### Finding the right pressure for the lattice parameter c of WS2 (P6_3/mmc)

The goal is to find the pressure at which the lattice parameter c of WS2 (P6_3/mmc) comes to 11.891 Å, give or take 0.030 Å. The tool for this is r2SCAN+D3(BJ), run in VASP. The calculations could be run only at 0, 2, 4 and 6 GPa.

We start at 0 GPa. The result is 12.395 Å. The value stands too high at this point. Because pressure usually shortens the lattice parameters, the right move is clear. The search goes to 4 GPa. There it finds 11.871 Å. This result is close enough to the target of 11.891 Å. The search is over after two runs.